Which biaxial strain in the (10-10) plane gives K2CaC2O6 (R-3m) the maximum zone-centre phonon frequency without LO shift we want

Here's the question. At what biaxial strain in the (10-10) plane does the maximum zone-centre phonon frequency without LO shift of K2CaC2O6 (R-3m) reach 1430 cm⁻¹, within 1 cm⁻¹? We answer it with PBEsol calculations in VASP. The choices are -3, -2, -1 and 0 %. Those are the only settings we can run.

At 0 %, the result is 1419 cm⁻¹. That's our starting point. The first run used the extreme setting. Its value came out too low. That leaves one direction. We try −1 % and get 1425 cm⁻¹. Put a straight line through those two points. The target sits at roughly −1.8 %. We run −2 %, the nearest setting, and get 1430 cm⁻¹. This one is within the tolerance. So we are finished. It took three runs.